The question is at which biaxial strain in the (010) plane the strain normal to the plane of Si4Ge3Sn2C3 (Cm) equals 1.81 %, to within 0.20 %. It is answered by PET-OMat-S calculations carried out in UPET. Runs are available only at the following settings: -2.4, -1.2, +1.2 and +2.4 %.

The initial calculation at +1.2 % yields -1.29 %.

The current result is too low. It is known that a crystal that is stretched in a plane usually gets thinner across it. Accordingly, -2.4 % is chosen next. Result: 1.90 %. This is within the tolerance, and the search ends.